At what strain along [010] under uniaxial stress does the volume per atom of ZrTi4N5 (C2/m) reach 10.03 Å³, to within 0.01 Å³? We answer this with calculations using PET-OMat-S in UPET. Calculations are possible at -3, -2, -1 and 0 %, but not at any setting in between.

We start at 0 %, which gives 10.18 Å³. Our value is too high. It is known that stretching a crystal usually gives it more volume, so the search continues with -2 %. This gives 10.08 Å³. A linear estimate from the last two runs puts the target at about -3.0 %. The nearest setting we can use is -3 %, giving 10.03 Å³. As this falls within the tolerance, we stop the search, having made three runs in total.